# Band gap of W3MoS8 (Imm2) as a function of biaxial strain in the (001) plane

Using PBE+D3(BJ) in VASP, runs at several settings of the biaxial strain in the (001) plane are made until the band gap of W3MoS8 (Imm2) lies within 0.008 eV of 0.870 eV. The available settings are limited to -1.6, -0.8, 0, +0.8 and +1.6 %.

We start at 0 %, which gives 0.848 eV. This falls short of the target. A second run at -0.8 % is needed to find the direction, and it gives 0.808 eV. A straight line through the last two runs reaches the target at about +0.44 %. The nearest available setting is +0.8 %, which gives 0.887 eV. None of the available settings gives a result within the tolerance. The target 0.870 eV lies between the results of the neighbours 0 % and +0.8 %. The closer one is +0.8 %, at 0.887 eV. A linear estimate places the target at about +0.45 %.